**Finding the biaxial strain in its plane that gives GaInS2 (single layer) a chosen minimum direct gap**

For GaInS2 (single layer), the question is which biaxial strain in its plane brings the minimum direct gap to 1.59 eV within 0.04 eV. Calculations with PBEsol in Quantum ESPRESSO were used to find out. Because the available runs cover just -3, -1.5, 0, +1.5 and +3 %, the question can only be answered to the resolution of these settings.

A first run was made at -3 %, and the result is 2.30 eV. The first run used the setting at one end of the available range, and the value it gave was too high. This meant that only the settings on one side of it were left to try, so the next run used 0 %, which gave 2.15 eV. Since the last step did not go far enough, the next run was at +3 %, further on. The result is 1.57 eV. This is close enough to 1.59 eV to meet the tolerance, and so the search ended. An interpolation between the runs suggests that exactly 1.59 eV corresponds to about +2.90 %.